The target is a change in volume per atom of 0.5 %, with a tolerance of 0.1 %. There are 13 tantalum-doped crystals to choose from. We calculate them one at a time, with PBEsol in VASP. Earlier calculations give the distance to the site's neighbours of each candidate. The table below lists these values.

| candidate | crystal structure | defect | mean distance to neighbours (Å) |
|---|---|---|---|
| Ba2TiRuO6 | Fm-3m | Ta-doped, cell of 40 atoms | 1.99 |
| ScRu | CsCl type | Ta-doped, cell of 32 atoms | 2.68 |
| Ti2Rh | I4/mmm | Ta-doped, cell of 27 atoms | 2.88 |
| Zr4Al2CN | P-3m1 | Ta-doped, cell of 32 atoms | 2.18 |
| K2WO4 | C2/m | Ta-doped, cell of 28 atoms | 1.86 |
| Ba2TiNbO6 | P4/mmm | Ta-doped, cell of 40 atoms | 2.01 |
| TiSiC2 | P3m1 | Ta-doped, cell of 48 atoms | 2.03 |
| MgMoO4 | P2/c | Ta-doped, cell of 24 atoms | 1.92 |
| Nb2PC | P6_3/mmc | Ta-doped, cell of 32 atoms | 2.20 |
| W3MoO12 | Pmm2 | Ta-doped, cell of 32 atoms | 1.94 |
| W4MoN5 | P-6m2 | Ta-doped, cell of 40 atoms | 2.19 |
| TiWO5 | Pmc2_1 | Ta-doped, cell of 28 atoms | 1.93 |
| ZrTiSi4 | F222 | Ta-doped, cell of 36 atoms | 2.70 |

The distance to the site's neighbours is a good guide here. For tantalum-doped crystals, earlier results show that a larger distance to the site's neighbours mostly means a smaller change in volume per atom. We choose candidates with this in mind.

The first candidate is Ta-doped Zr4Al2CN. Its change in volume per atom comes out as -1.2 %.

This result is too low. So we pick a crystal with a smaller distance to the site's neighbours. We choose Ta-doped K2WO4, whose distance to the site's neighbours is 1.86 Å. It gives 1.1 %.

A straight line through the last two results puts the target at a distance to the site's neighbours of about 1.94 Å. Of the remaining candidates, Ta-doped W3MoO12 comes nearest (1.94 Å), and it gives 0.9 %.

By a straight line through the last two points, the target lies near 2.10 Å in distance to the site's neighbours. Ta-doped TiSiC2 (2.03 Å) is nearest and gives 0.5 %.

So this crystal matches the target of 0.5 %. We can stop the search now.